## Using isotropic strain to steer Y (hcp) toward a chosen volume per atom

Target: a volume per atom of 33.2 Å³ for Y (hcp), with a tolerance of 0.2 Å³. The setting to vary is the isotropic strain, and the calculations use PBEsol in the unnamed plane-wave code. Only the settings -3, -2.5, -1, -0.5, 0, +0.5, +1, +2, +2.5 and +3 % are available, so the search is limited to these values.

At 0 %, the first result is 31.4 Å³. So far the result is too low. We know that a stretched lattice has more volume per atom, so the next run uses +1 %. It gives 32.3 Å³. Following a straight line through the two latest results, the target should lie near +2.00 %. The run at +2 %, the nearest setting, gives 33.3 Å³. That is within the tolerance, and the search ends after three runs.